### Target volume per atom of Al2Ru (I4/mmm): determination of the pressure

Calculations with PBE in ABINIT determine the pressure at which the volume per atom of Al2Ru (I4/mmm) comes to 13.4 Å³, within 0.1 Å³. Settings other than 0, 4, 8 and 12 GPa are not available.

Starting at 0 GPa gives 14.0 Å³. The value so far is too high. Since pressure lowers the volume per atom, the next setting is 4 GPa, which gives 13.7 Å³. A linear estimate from the last two runs puts the target near 8.0 GPa. The closest setting available is 8 GPa, which gives 13.4 Å³. The result is within the tolerance, so the search stops here, after three runs.